At which biaxial strain in the (110) plane does the mean nearest-neighbour distance of MnGa4 (Im-3m) hit 2.372 Å, within 0.002 Å? We find out by running PBEsol calculations in the unnamed plane-wave code. The choice is restricted to the settings we can actually run, which are -1, 0, +1 and +2 %.

First up is +1 %, giving 2.395 Å. So far the result is too high. We know that stretching a crystal usually moves its atoms apart, so that points to 0 % as the next setting. It gives 2.386 Å. A straight line through the last two runs reaches the target at about -1.6 %. The nearest available setting is -1 %, which gives 2.372 Å. That is inside the tolerance, so the search stops here after three runs.